Controlling the strain normal to the plane of Ga2In4As3P3 (Cm) through the biaxial strain in the (001) plane

Calculations with PET-OMat-S+D3(BJ) in UPET were used to establish the biaxial strain in the (001) plane at which Ga2In4As3P3 (Cm) attained a strain normal to the plane of -0.839 %, with a tolerance of 0.200 %. The grid of settings comprised -3, -1.5, +1.5 and +3 % only.

The initial setting was +3 %, giving -1.748 %.

Because a crystal that is stretched in a plane usually gets thinner across it, and the result up to that point was too low, -1.5 % was chosen next. It gave 1.028 %.

A straight line through the last two runs reached the target at about +1.5 %. The nearest available setting was +1.5 %, which gave -0.929 %.

The result met the target of -0.839 % within the tolerance, so no further runs were made.